### Tuning the lattice parameter a of BaAl4 (I4/mmm) by share of Al replaced by Si

Using UPET 0.3.1 with PET-OMAD-S, we searched for the share of Al replaced by Si that brought the lattice parameter a of BaAl4 (I4/mmm) to 4.524 Å, within a tolerance of 0.001 Å. Only the settings 0, 2.08, 3.12 and 5 % were available for the calculations.

We started at 0 % and obtained 4.518 Å.

Since the opening run at an outermost setting fell short of the target, the search continued on the one remaining side, with 3.12 %, which yielded 4.525 Å.

This value fell within the tolerance, so the search was concluded after two runs.

Interpolated between the runs, the value of 4.524 Å corresponded to a setting of about 2.67 %.